This search determines the biaxial strain in the (0001) plane that brings the volume per atom of InSe (R3m) to 29.448 Å³, within 0.030 Å³. Calculations use CHGNet 0.3.0+D3(BJ) and are performed in the chgnet package. Runs are available only at the following settings: -0.75, 0, +0.75 and +1.5 %.

The initial calculation at 0 % yields 29.107 Å³.

Because stretching a crystal usually gives it more volume, and the value obtained so far is too low, the search moves to +1.5 %. This run gives 29.439 Å³. This is within the tolerance, and the search ends.